This section finds the biaxial strain in the (0001) plane giving WMoS4 (P-6m2) a density of 6.49 g/cm³, within 0.01 g/cm³, using PET-OMat-S+D3(BJ) calculations in UPET. The permitted settings are -1, -0.5, 0, +0.5 and +1 %. No other values can be requested.

The first run, at 0 %, gives 6.43 g/cm³.

The current value is too low. Since stretching a crystal usually lowers its density, the next setting is -1 %, which gives 6.54 g/cm³.

A linear estimate based on the last two runs gives -0.55 %. The closest available setting is -0.5 %. It yields 6.49 g/cm³.

That lies within the tolerance, so no further runs are made.